Among 13 films with (11-20) faces, we seek one whose ionisation energy equals 4.80 eV within 0.10 eV, evaluating the candidates one after another with HSE06 in the unnamed code. All structures had previously been relaxed with PBE, a different method from the one used for the properties.

Values of the band gap from earlier calculations are available for all candidates and appear in the table that follows.

| candidate | crystal structure | film | band gap (eV) |
|---|---|---|---|
| Y3In2N5(11-20) | R-3m | 3.4 Å | 1.381 |
| Cd5Te4Se(11-20) | R3m | 9.2 Å | 2.092 |
| Ba3SbN(11-20) | P6_3/mmc | 15.2 Å | 0.598 |
| MgZn3Se2S2(11-20) | P3m1 | 10.0 Å | 3.206 |
| HgZnTe2(11-20) | R3m | 11.3 Å | 1.526 |
| KBrO3(11-20) | R3m | 15.1 Å | 5.639 |
| Al2Ga3AsP4(11-20) | R3m | 7.9 Å | 1.956 |
| Cd2Hg2SeS3(11-20) | P3m1 | 10.7 Å | 2.076 |
| Zn2SeS(11-20) | – | 8 Å, S at the surface | 3.222 |
| AlInCu2O4(11-20) | P-3m1 | 4.7 Å | 1.458 |
| In4SbAs3(11-20) | P3m1 | 11.1 Å | 1.102 |
| ScAlMgO4(11-20) | R3m | 4.9 Å | 4.700 |
| RbTlSnF6(11-20) | P3m1 | 9.3 Å | 6.195 |

Earlier results for films with (11-20) faces show that those with a larger band gap mostly have a higher ionisation energy, and this guided the choice of candidates. The first candidate is RbTlSnF6(11-20), whose ionisation energy comes out as 8.67 eV. To bring the result down, we choose a crystal with a smaller band gap, Al2Ga3AsP4(11-20) at 1.956 eV, which gives 5.91 eV. This is too high, so a crystal with a smaller band gap comes next: Ba3SbN(11-20), whose band gap is 0.598 eV. It gives 2.32 eV. A straight line through the last two results puts the target at a band gap of about 1.536 eV. Of the remaining candidates, HgZnTe2(11-20) comes closest (1.526 eV), and it gives 5.53 eV. A linear estimate from the last two results places the target near a band gap of 1.315 eV, so we take Y3In2N5(11-20), the closest remaining candidate at 1.381 eV, which yields 4.03 eV. This is too low, so a crystal with a larger band gap comes next: AlInCu2O4(11-20), whose band gap is 1.458 eV. It gives 5.20 eV. Taken together, the results so far and the rule that guided the search place the wanted crystal at a band gap between 1.381 eV and 1.458 eV, yet none of the candidates still untried falls in that interval. The closest result came from AlInCu2O4(11-20), at 5.20 eV, and the search ends here after six runs.